Calculations with PBEsol in VASP were made for one candidate after another, to find among 12 crystals of space group I-4 that contain phosphorus one with a formation energy of -0.5855 eV/atom within 0.0800 eV/atom.

The mean nearest-neighbour distance of each candidate was known from earlier calculations and is listed in the table below.

\begin{tabular}{lr}
\hline
candidate & mean nearest-neighbour distance (Å) \\
\hline
Zn2InPN4 & 1.817 \\
CaMgPb2P4 & 2.608 \\
Ca2SiSnP4 & 2.421 \\
Zn2GaPN4 & 1.787 \\
Na2SbPN4 & 1.892 \\
AlGa4P5 & 2.357 \\
LiMnPO4 & 1.684 \\
Ga5SbP4 & 2.381 \\
Zn2AlPN4 & 1.780 \\
Na2CuPS4 & 2.299 \\
Al2AsPO8 & 1.636 \\
InB4Sb4P & 2.189 \\
\hline
\end{tabular}

For crystals of space group I-4 that contain phosphorus, earlier results showed that the formation energy was mostly higher where the mean nearest-neighbour distance was larger. The search made use of this. The first candidate, InB4Sb4P, gave a formation energy of 0.3316 eV/atom. The value lay above the target. Zn2GaPN4, with a smaller mean nearest-neighbour distance of 1.787 Å, was calculated next and gave -0.5741 eV/atom. This crystal was the one sought, and no further candidates were examined.